**MgZnO2 (P3m1): choosing the strain along [0001] under uniaxial stress to obtain a given uniaxial stress**

We seek the strain along [0001] under uniaxial stress at which MgZnO2 (P3m1) attains a uniaxial stress of 0.586 GPa, within 0.100 GPa, using rigid-ion Morse calculations in LAMMPS. Calculations are, however, available only at -1.6, -0.8, +0.8 and +1.6 %, so the answer must be drawn from these settings alone.

The first run, at +1.6 %, gives 1.331 GPa. It is known that more stretching needs more tensile stress. As the result obtained so far is too high, the search moves accordingly to -0.8 %, where the value is -0.516 GPa. Taking the last two results to lie on a straight line gives an estimate of about +0.63 %, and the run is made at the nearest available setting, +0.8 %. It gives 0.594 GPa. With the target met to within the tolerance, nothing further is required.